## Screening films that contain antimony for a target surface energy

Target: a surface energy of 0.418 J/m², within 0.030 J/m², among 9 films that contain antimony. Each candidate is calculated in turn using WC in SIESTA. Earlier calculations supply the mean nearest-neighbour distance for the candidates, tabulated here.

```
candidate        crystal structure    film  mean nearest-neighbour distance (Å)
MgGeSb2(11-20)                P3m1   4.4 Å                                2.626
LuScBiSb(11-20)                R3m   6.4 Å                                2.912
SrCuSb(11-20)             P6_3/mmc   8.9 Å                                2.755
Sn2Sb2Se5(010)                  Cm   8.9 Å                                2.779
NaZnSb(100)                 P4/nmm   8.8 Å                                2.817
LiPd2Sb(110)               Heusler  11.3 Å                                2.666
Sn2SbCl(11-20)                R-3m   6.7 Å                                2.948
La2Sb(100)                  I4/mmm   6.9 Å                                3.282
AlInSbN(11-20)                P3m1   7.8 Å                                2.123
```

In films that contain antimony, as earlier results show, a higher surface energy mostly accompanies a larger mean nearest-neighbour distance. The search uses this as a guide.

The first candidate is LuScBiSb(11-20), with a surface energy of 1.238 J/m². Above target. Next is AlInSbN(11-20), whose mean nearest-neighbour distance is smaller, at 2.123 Å. It returns 0.283 J/m². That is too low. The next candidate has a larger mean nearest-neighbour distance: MgGeSb2(11-20) (2.626 Å), which gives 0.336 J/m². Too low, so the search moves to a larger mean nearest-neighbour distance and takes LiPd2Sb(110), with 2.666 Å. The result is 0.973 J/m². Search closed without a match. On the results so far and the rule guiding the search, the wanted crystal should have a mean nearest-neighbour distance between 2.626 Å and 2.666 Å, but none of the untried candidates falls within that range. The nearest result was that of MgGeSb2(11-20), at 0.336 J/m².